# Search among crystals of space group Cmm2 for a crystal with a set band gap

The question addressed is which of 10 crystals of space group Cmm2 has a band gap of 0.89 eV, within 0.04 eV. The band gap is calculated one candidate at a time with optB88-vdW in CP2K.

The following table lists the volume per atom of the candidates, taken from earlier calculations.

```
candidate,volume per atom (Å³)
AlBN2,11.957
B2AsN,14.232
Ta2MoO8,13.925
Ta2ReW3,16.499
Ta2NbW3,17.043
ScBN2,13.331
SiGe2Sn3C2,20.983
Ta2W3Mo,16.676
Si5Ge3,21.642
B2PN,13.028
```

For crystals of space group Cmm2, it is known from earlier results that a larger volume per atom mostly goes with a smaller band gap. Candidates are chosen with this in mind.

A first calculation was made for B2AsN, giving 0.69 eV. To bring the result up, a candidate with a smaller volume per atom is needed. The next calculation is for ScBN2, with a volume per atom of 13.331 Å³, and gives 0.00 eV. With ScBN2, the result moved in the wrong direction, contrary to the rule of thumb. The volume per atom alone is evidently not decisive, and the search was carried on. Since the result was too low, AlBN2 was chosen next for its smaller volume per atom of 11.957 Å³. A value of 2.46 eV was obtained. A linear estimate from the last two results places the target near a volume per atom of 12.834 Å³. The closest remaining candidate is B2PN, at 13.028 Å³, for which 0.90 eV was obtained. The target of 0.89 eV is met by this crystal, so the search is ended here.